I ask at which biaxial strain in the (010) plane the band gap of Al2Ga3InN6 (Cm) reaches 2.087 eV, within 0.040 eV, and answer this with PBEsol calculations in VASP. For this question I was limited to -3, -1.5, 0, +1.5 and +3 %.

The initial run at 0 % gives a value of 1.712 eV. This is too low, and a single run does not show which direction to take, so I run a second calculation at -3 %. It gives 2.109 eV. This matches the target of 2.087 eV within the tolerance, so I stopped the search after two runs.